This search varies the pressure for Cu2HgSiS4 (I-42m). The target density is 5.3 g/cm³, within 0.1 g/cm³. Each run is a calculation with PBEsol in VASP. Only the settings 0, 2, 4, 6 and 8 GPa can be computed.

At 8 GPa, the first run gives 5.8 g/cm³. Result so far: too high. From physics, pressure raises the density. The search therefore continues with 4 GPa, which gives 5.6 g/cm³.

A linear estimate from the last two runs gives about -2.0 GPa. The run is made at 0 GPa, the nearest setting. Result: 5.3 g/cm³. This matches 5.3 g/cm³ within the tolerance. The search stops after three runs.